Selecting among crystals that contain tin by band gap

The goal is a band gap of 1.0 eV, within 0.1 eV, and the candidates are 10 crystals that contain tin. Calculations with HSE06 in the unnamed plane-wave code are done for one candidate at a time. The crystal structures had been relaxed with r2SCAN before these calculations were run.

Below is a table of the candidates and their known mean atomic mass.

```
candidate	structure	mean atomic mass (u)
SrCdSn2P4	I-4	70.17
PtSnSe4	Imma	104.95
La2Ni2Sn	P4/mbm	102.78
CdCuAgSnSe4	I-4	89.80
Li2BeSnS4	I-4	33.73
Ga4Co6GeSn3	C2	75.80
ScAuSn	half-Heusler	120.21
Si2GeSn	R3m	61.88
SrCaSn2O6	P4/mmm	46.11
InSnBi	I4mm	147.50
```

Among crystals that contain tin, a higher mean atomic mass has mostly gone together with a smaller band gap in earlier results, and the search uses this to choose the next candidate.

Starting with CdCuAgSnSe4, the calculated band gap is 0.6 eV.

Since the value is too low, the next choice is Ga4Co6GeSn3, with a lower mean atomic mass of 75.80 u. The result is 0.0 eV.

For Ga4Co6GeSn3, the value moved away from the target rather than toward it. The mean atomic mass is therefore not all that counts, and the search goes on. Since the value is too low, the next choice is SrCaSn2O6, with a lower mean atomic mass of 46.11 u. The result is 3.3 eV.

From the last two results, a straight line reaches the target at a mean atomic mass of roughly 66.80 u. The remaining candidate closest to this is SrCdSn2P4, at 70.17 u, and it gives 1.0 eV.

With this result, the search for a crystal near 1.0 eV is complete.